Among 11 crystals that contain nitrogen, I searched for one with an effective hole mass within 0.1 mₑ of 1.2 mₑ, calculating the candidates one at a time with LDA in GPAW. I had relaxed the crystal structures with PBEsol before these calculations.

Earlier calculations give the band gap of all candidates, as listed below.

```
candidate,structure,band gap (eV)
InAlN2,P-4m2,1.16
HfSi5N8,Pm,2.86
GaN,wurtzite,2.09
B2PN,P-4m2,0.38
MgCd2C3N6,C2/m,2.36
Ga3AlN4,Pm,2.57
Ca2TiGeN4,I-4,2.74
Mg2SiGeN4,Pc,3.47
ZnGeN2,R-3m,0.66
MgCN2,R-3m,3.60
AlGa5N6,Cm,2.25
```

For crystals that contain nitrogen, earlier results indicate that a larger band gap mostly goes with a larger effective hole mass, and I chose the candidates with this in mind.

I started with B2PN, which gives 0.3 mₑ. Since the result is too low, the next candidate has a larger band gap. I chose GaN (2.09 eV), which gives 0.4 mₑ. Too low, so I looked for a larger band gap and took MgCN2 (3.60 eV). The result is 1.2 mₑ. This crystal is the one I was looking for.